Locating the pressure at which LiPN2 (I-42d) attains a given isotopically pure lattice thermal conductivity at 300 K

Using UPET 0.3.1 with PET-OMat-S, we determine the pressure at which the isotopically pure lattice thermal conductivity at 300 K of LiPN2 (I-42d) comes to 71.59 W/(m K), allowing a tolerance of 2.00 W/(m K). Runs are limited to 0, 5, 10, 15 and 20 GPa, and no intermediate settings are available.

At 0 GPa, the starting point, the result is 35.38 W/(m K). At the extreme setting used first, the value was too low. Settings on one side are therefore the only ones left, and 5 GPa was tried next. It gave 48.54 W/(m K). A linear estimate from the last two results places the target near 13.8 GPa. We therefore run at 15 GPa, the closest available setting, and obtain 72.23 W/(m K). The deviation from the target is now within the tolerance. In all, three runs were made.

The following table collects all of these runs in the sequence in which they were performed.

| pressure (GPa) | lattice thermal conductivity at 300 K, single isotopes (W/(m K)) |
|---|---|
| 0 | 35.38 |
| 5 | 48.54 |
| 15 | 72.23 |